**Finding the biaxial strain in the (001) plane that gives SrCaTi2O6 (Cmcm) a chosen density**

What biaxial strain in the (001) plane brings the density of SrCaTi2O6 (Cmcm) to 4.52 g/cm³? We accept anything within 0.01 g/cm³ and find it with CHGNet 0.3.0+D3(BJ) calculations in the chgnet package. Keep in mind that runs are possible only at -1, 0, +1 and +2 %, and at no other setting.

A first run at -1 % gives 4.62 g/cm³. The result is too high. It helps to recall that stretching a crystal usually lowers its density. Following that, we try +1 %, which gives 4.52 g/cm³. So +1 % does it, with 4.52 g/cm³. We got there in two runs.